At which biaxial strain in the (110) plane does the minimum optical phonon frequency of TaAs (I4_1md) reach 116.28 cm⁻¹, give or take 0.90 cm⁻¹? Calculations with PET-OMat-S in UPET 0.3.1 can answer that. The possible settings are -3, -1.5, 0, +1.5 and +3 %. Runs at other values are not an option.

To begin with, a run at -3 % gives 128.52 cm⁻¹. The opening run sat at one end of the range of settings, and its value was too high. With only one direction left to explore, we move to -1.5 %, which produces 125.81 cm⁻¹. The last two runs, joined by a straight line, reach the target at roughly +3.8 %. So the next run is at +3 %, the nearest setting available, giving 113.51 cm⁻¹. On a straight line through the last two points, the target sits at about +2.0 %. The closest setting available is +1.5 %, with a result of 117.97 cm⁻¹. The search ends without a match. Settings +1.5 % and +3 % sit next to each other and bracket the target of 116.28 cm⁻¹, but both results miss it by more than the tolerance. Of the two, +1.5 % comes closer, with 117.97 cm⁻¹. Drawing a straight line between them puts the target at roughly +2.1 %.

The table below lists every run described above, in the order in which they were made.

| strain (%) | min. optical phonon at Γ (cm⁻¹) |
|---|---|
| -3 | 128.52 |
| -1.5 | 125.81 |
| 3 | 113.51 |
| 1.5 | 117.97 |